### Searching films with (001) faces that contain iridium for a wanted work function

The task is to find a crystal with a work function of 4.838 eV among 12 films with (001) faces that contain iridium. A result within 0.050 eV counts. We run PBE in VASP, one candidate at a time.

We already know the mean nearest-neighbour distance of every candidate from earlier calculations. Here they are.

```
candidate        crystal structure                     film  mean nearest-neighbour distance (Å)
Co2PdIrSi4(001)                  –   9 Å, Pd at the surface                                2.369
CoIrSi2(001)                     –   9 Å, Ir at the surface                                2.358
Pt2Ir(001)                    Immm                    8.3 Å                                2.687
Pt4Ir(001)                    I4/m                    5.9 Å                                2.712
Ir(001)                        fcc                    9.7 Å                                2.677
Al9Ir2(001)                 P2_1/c                    8.7 Å                                2.500
Co2PtIrSi4(001)                  –   9 Å, Pt at the surface                                2.369
IrW(001)                      Pmma                   19.4 Å                                2.728
Co2IrRuSi4(001)                  –   9 Å, Ru at the surface                                2.339
Co3Ir2(001)                   Immm                   12.9 Å                                2.469
IrMo(001)                     Pmma                    9.7 Å                                2.705
Pd3Ir2(001)                      –  10 Å, Ir at the surface                                2.711
```

For films with (001) faces that contain iridium, past results show a trend. When the mean nearest-neighbour distance is larger, the work function is mostly larger as well. We let this guide the search.

We start with CoIrSi2(001). The result is 4.686 eV.

With the result below the target, the search moved to Co2PdIrSi4(001), whose mean nearest-neighbour distance is larger at 2.369 Å, and obtained 4.590 eV.

The value for Co2PdIrSi4(001) went the wrong way. A rule of thumb is only a tendency. Clearly the mean nearest-neighbour distance is not the whole story. We keep searching. Since the value is too low, a crystal with a larger mean nearest-neighbour distance is chosen next. This is Co3Ir2(001), with 2.469 Å, and it gives 4.870 eV.

We have found the crystal we were looking for. The search is over.